At which biaxial strain in the (0001) plane does the band gap of Al2GaInN4 (P3m1) reach 1.21 eV, within 0.01 eV? Calculations with PBE+D3 in GPAW can answer this. The crystal structures were relaxed beforehand with a different method, PBE. Runs were possible at a fixed set of settings only. These were -2, -1, 0, +1 and +2 %.

A first calculation at 0 % gives 1.16 eV. This falls short of the target. A single run cannot show the trend, so we test +2 %. It gives 1.21 eV. The target is reached, and the search ends after two runs.